I wanted to know at which strain along [010] under uniaxial stress the volume per atom of Ta2W3Si5Ge5 (Cm) reaches 14.386 Å³, within 0.020 Å³. I answered this with calculations using PBEsol in the unnamed code. I can only run the calculation at the following settings: -3.6, -2.4, -1.2 and 0 %.

A first calculation at 0 % gives 14.515 Å³. The current value is too high. From physics, stretching a crystal usually gives it more volume. The next setting is therefore -2.4 %, and there the value is 14.260 Å³.

The linear estimate from the last two runs is about -1.2 %. I used -1.2 %, the nearest setting available, and it gives 14.385 Å³. With this result the search is finished, after three runs in total.

All runs are collected in the following table in the order in which they were carried out.

```
strain (%)  volume per atom (Å³)
0                         14.515
-2.4                      14.260
-1.2                      14.385
```